# Crystals that contain oxygen: search for a prescribed longitudinal speed of sound

This section describes a search among 13 crystals that contain oxygen for one whose longitudinal speed of sound equals 3.265 km/s, within 0.200 km/s. Each candidate is calculated individually with SevenNet-0 in SevenNet.

The following table gives the volume per atom of each candidate, taken from previous calculations.

\begin{tabular}{lr}
\hline
candidate & volume per atom (Å³) \\
\hline
ZrGeSn2O8 (Cmm2) & 12.04 \\
ReMoO6 (P4mm) & 14.18 \\
ZrSiGeSnO8 (Pmmm) & 11.01 \\
BaNaTa2O6 (P4/mmm) & 13.42 \\
Ta2CO (P-6m2) & 11.28 \\
PbSbAsO6 (P312) & 14.30 \\
HfTiSiGeO8 (Imm2) & 10.26 \\
HfTiSiGeO8 (I-4m2) & 10.98 \\
Ba2NbFeO6 (Amm2) & 14.05 \\
Ba3SeO2 (P-3m1) & 26.41 \\
ZrNb3O8 (P2/m) & 12.60 \\
Na2TaSbO6 (P2\_1/c) & 11.94 \\
CsTiSeO (Pmm2) & 27.59 \\
\hline
\end{tabular}

Earlier results for crystals that contain oxygen show that those with a larger volume per atom mostly have a lower longitudinal speed of sound. This relation is used to guide the choice of candidates.

For ZrSiGeSnO8, the first crystal considered, the calculation gives 7.796 km/s.

Since the result exceeds the target, the next candidate should have a larger volume per atom. CsTiSeO, at 27.59 Å³, is selected and yields 3.398 km/s.

This is the crystal that was sought, and the search concludes here.